# Adjusting biaxial strain in the (0001) plane to reach a target volume per atom in C (P6_3/mmc)

This search looks for the biaxial strain in the (0001) plane that brings the volume per atom of C (P6_3/mmc) to 8.50 Å³ within 0.03 Å³. All runs use rev-vdW-DF2 in VASP. We can run the calculations at -1.2, 0, +1.2 and +2.4 %, and at no other settings.

The search begins at 0 %, which gives 8.71 Å³.

So far the result is too high. It is known that stretching a crystal usually gives it more volume. Following this, the search moves to -1.2 % and obtains 8.48 Å³.

Here the result falls within the tolerance around the target 8.50 Å³, and the search ends.

For exactly 8.50 Å³, the interpolated setting is about -1.10 %.